### MgIn2S4 (spinel): electronic permittivity as a function of share of In replaced by Al

This entry seeks the share of In replaced by Al at which MgIn2S4 (spinel) has an electronic permittivity of 6.129. A deviation of 0.030 is accepted. The runs use PBE in the unnamed plane-wave code. Runs are available only at the following settings: 0, 25, 50, 75 and 100 %.

The first run, at 75 %, gives 5.798. This is too low. One run does not show which way to go. A second run at 25 % gives 6.131. This lies within the tolerance, and the search ends. The exact target of 6.129 corresponds to roughly 25.3 %. This follows from interpolation between the runs.